For ZnGa2S4 (I-4), we look for the biaxial strain in the (001) plane that brings the volume per atom to 21.43 Å³, to within 0.04 Å³, using r2SCAN calculations in GPAW. The available settings are limited to -2, -1, 0, +1 and +2 %.

Run one is at 0 % and comes out at 21.00 Å³. The current value is too low. It is known that stretching a crystal usually gives it more volume, so +2 % is the sensible next setting. It gives 21.41 Å³. At +2 % the result is 21.41 Å³, which meets the target of 21.43 Å³. That took two runs.